Among 10 films that contain molybdenum, the search looks for a surface energy of 3.09 J/m², within 0.05 J/m². Each candidate is calculated in turn with PBE in Quantum ESPRESSO.

The mean nearest-neighbour distance of each candidate, known from earlier calculations:

| candidate | crystal structure | film | mean nearest-neighbour distance (Å) |
|---|---|---|---|
| TiMo(100) | Cmmm | 14.3 Å | 2.637 |
| TaMo4(010) | Fmmm | 4.5 Å | 2.573 |
| Ta2WMo2(100) | C2/m | 13.1 Å | 2.664 |
| NbMo(100) | Cmmm | 11.3 Å | 2.712 |
| W5Mo(010) | Cmmm | 6.8 Å | 2.698 |
| WMo6(110) | C2/m | 8.7 Å | 2.608 |
| WMoSi4(100) | C2/m | 15.7 Å | 2.576 |
| MoGe2(101) | I4/mmm | 12.4 Å | 2.662 |
| MoSi(001) | P2_13 | 9.8 Å | 2.501 |
| Mo3Si4Ge2(001) | C2/m | 6.2 Å | 2.578 |

Earlier results show a pattern for films that contain molybdenum. Those with a larger mean nearest-neighbour distance mostly also have a higher surface energy, which guides the next pick.

For MoSi(001), the first candidate, the result is 2.19 J/m². Below the target. A larger mean nearest-neighbour distance is tried with WMo6(110) (2.608 Å), which gives 3.05 J/m². The match to 3.09 J/m² identifies this crystal as the one sought. Two runs were made in all.